This search looks for the biaxial strain in the (100) plane that gives Ni3Pd (Cmmm) a density of 10.406 g/cm³, with a tolerance of 0.020 g/cm³. All runs use PBEsol in VASP. The available settings are limited to -3.6, -2.4, -1.2 and 0 %.

The first run, at −1.2 %, gives 10.278 g/cm³.

It is known that stretching a crystal usually lowers its density. The value so far being too low, −3.6 % was chosen next and gave 10.501 g/cm³.

A linear estimate points to roughly −2.6 %, so the next run is at the nearest setting, −2.4 %. It gives 10.403 g/cm³.

This lies within the tolerance of the target, so the search ends.